Finding a crystal with a chosen volume per atom among crystals that contain aluminium

Our search covers 9 crystals that contain aluminium. The target is a volume per atom of 10.6 Å³ with a tolerance of 0.5 Å³. Each step is one calculation with PET-OMat-S in UPET 0.3.1.

We start from what is known. The following table lists the mean atomic mass of each candidate.

| candidate | mean atomic mass (u) |
|---|---|
| V3Al (Pm-3n) | 45.0 |
| Al5Co2Ru3 (C2/m) | 55.6 |
| LaAl2N3 (P-3m1) | 39.1 |
| Al2In3Sb3As2 (Imm2) | 91.4 |
| Al2Ga5InSb2P6 (Fmm2) | 59.2 |
| Sc3Al2InN6 (C2/m) | 32.3 |
| AlB3As2P2 (Cm) | 33.9 |
| V6AlSiC4 (P-6m2) | 34.1 |
| Al3CoN (R3m) | 30.8 |

A trend from earlier results guides the choice. Among crystals that contain aluminium, those whose mean atomic mass is higher mostly have a volume per atom that is larger.

Our first calculation is for Al5Co2Ru3. The volume per atom is 12.9 Å³. Too high. To bring the value down, we move to a lower mean atomic mass. The next candidate is V3Al with 45.0 u, and it gives 13.9 Å³. The rule of thumb fails for V3Al. Its result lies further from the target, so the mean atomic mass does not tell the whole story. We go on. We are above the target, so the next crystal should have a lower mean atomic mass. V6AlSiC4 fits, with 34.1 u, and gives 10.8 Å³. We are now within the tolerance, so this is the crystal the search was meant to find.